## The maximum zone-centre phonon frequency without LO shift of BN (zinc blende) as a function of strain along [111] under uniaxial stress

The aim is to find the strain along [111] under uniaxial stress that brings the maximum zone-centre phonon frequency without LO shift of BN (zinc blende) to 1164.80 cm⁻¹ within 5.00 cm⁻¹, using LDA calculations performed in CP2K. The available runs are restricted to the settings -3, -1.5, 0, +1.5 and +3 %.

The first run, at 0 %, gives 1076.69 cm⁻¹. The result lies below the target. To establish the direction, a second calculation is carried out at -3 %, which yields 1164.97 cm⁻¹. This lies within the tolerance, and the search is complete after two runs. An interpolation between the runs gives about -2.99 % for exactly 1164.80 cm⁻¹.